Picking out one of the crystals that contain carbon by its mean nearest-neighbour distance

Out of 13 crystals that contain carbon, which one has a mean nearest-neighbour distance of 2.195 Å within 0.030 Å? Candidates are calculated one at a time with PET-MAD-S 1.6 in UPET to answer this.

Each candidate comes with a known mean atomic mass, listed here.

| candidate | structure | mean atomic mass (u) |
|---|---|---|
| Ga2CS | R3m | 45.9 |
| SiC3 | C2 | 16.0 |
| ZrTa3C4 | Pmmm | 85.3 |
| Ta2NbV2C5 | Cm | 61.7 |
| TiSiC2 | P6_3mc | 25.0 |
| Al7CCl12 | R-3 | 31.3 |
| MgBeC | half-Heusler | 15.1 |
| AlInTeC | R3m | 70.4 |
| TiTa3WC5 | Imm2 | 83.5 |
| TaNb2C3 | R32 | 67.1 |
| BaHg2TeC | P3m1 | 135.6 |
| Na2CO3 | C2/m | 17.7 |
| Hf2Ta3C5 | Immm | 96.0 |

In earlier results for crystals that contain carbon, those with a higher mean atomic mass have mostly had a larger mean nearest-neighbour distance as well, and this guides the choice here.

First up is Na2CO3, with a result of 1.662 Å.

The value falls short, so the next choice is Hf2Ta3C5, whose mean atomic mass of 96.0 u is higher. Its result is 2.245 Å.

A linear estimate from the last two results points to a mean atomic mass of roughly 89.3 u. The nearest remaining crystal is ZrTa3C4 (85.3 u), and its result is 2.241 Å.

That is too high, so the next candidate should have a mean atomic mass that is lower: TiTa3WC5, with 83.5 u. It gives 2.198 Å.

That matches the target of 2.195 Å, and the search ends after four runs.